### Finding the biaxial strain in the (001) plane at which RbAu (CsCl type) reaches a chosen density

In this exercise we ask at which biaxial strain in the (001) plane the density of RbAu (CsCl type) reaches 6.906 g/cm³, within 0.020 g/cm³. We answer the question with r2SCAN calculations in GPAW. The set of possible settings is fixed: runs can be made at -4.5, -3, -1.5 and 0 %, but not at any other value.

At −4.5 %, where we start, the calculation gives 7.153 g/cm³. Our current result is too high, and we know that stretching a crystal usually lowers its density. This tells us which side of the range to search, and the next run, with −1.5 %, gives 6.916 g/cm³. The result is within the accepted tolerance, so we can stop.